We looked for the biaxial strain in the (010) plane at which AlIn2Sb2As (Pm) has a volume per atom of 32.399 Å³, to within 0.030 Å³, using PBE in VASP 6.6.1. The possible settings were -0.5, 0, +0.5 and +1 %, and runs were restricted to these.

Starting at 0 %, we obtained 31.948 Å³. Because stretching a crystal usually gives it more volume and the last result was too low, the next setting followed directly: +1 %. Its run gave 32.393 Å³. That result met the target of 32.399 Å³, and no further runs were made.